## Finding the biaxial strain in the (10-10) plane that gives Hf3TiN4 (R-3m) a chosen density

At which biaxial strain in the (10-10) plane does the density of Hf3TiN4 (R-3m) reach 11.75 g/cm³, within 0.02 g/cm³? Calculations with PBE in VASP 6.6.1 answer this. Calculations are available only at 0, +0.8, +1.6 and +2.4 %.

The search starts at 0 %, which gives 11.86 g/cm³. +1.6 % comes next and gives 11.62 g/cm³. It was chosen because the value so far is too high and stretching a crystal usually lowers its density.

A straight line through the last two runs reaches the target at about +0.73 %. The nearest available setting, +0.8 %, gives 11.74 g/cm³. At +0.8 %, with 11.74 g/cm³, the target of 11.75 g/cm³ is met after three runs.

For reference, the runs are listed below in the order they were made.

```
strain (%)  density (g/cm³)
0                     11.86
1.6                   11.62
0.8                   11.74
```